Dependence of the minimum direct gap of GaInP2 (Cm) on the pressure and choice of a working point

Target: a minimum direct gap of 1.275 eV for GaInP2 (Cm), within 0.007 eV, reached by adjusting the pressure. Method: PBE, in GPAW. The geometries come from a prior relaxation with PBEsol, a method other than the one used for the properties. Calculations are available only at the following settings: 0, 0.5, 1, 1.5 and 2 GPa.

A first calculation at 0 GPa returns 1.127 eV. The starting setting was the most extreme one available, and the value it produced was too low. It follows that the answer must lie among the settings on one side only. The next step therefore takes 0.5 GPa, with the result 1.166 eV.

A straight line through the last two runs reaches the target at about 1.90 GPa. The nearest available setting is 2 GPa, which gives 1.277 eV. The result lies close enough to the target of 1.275 eV, and the search stops after three runs.